I looked for the strain along [001] under uniaxial stress at which the density of TaNb2C3 (Immm) comes to 10.273 g/cm³, within 0.006 g/cm³, using PBEsol in Quantum ESPRESSO 7.5. Runs are possible only at -2.25, -1.5, -0.75 and 0 %.

The first setting is 0 %. The result is 10.156 g/cm³. The value so far is too low. Since stretching a crystal usually lowers its density, the next run was −1.5 %, which gave 10.234 g/cm³.

From a straight line through the last two points, the target falls at about −2.25 %. At −2.25 %, the nearest setting, the result is 10.275 g/cm³. This meets the target of 10.273 g/cm³ within the tolerance, and the search stops after three runs.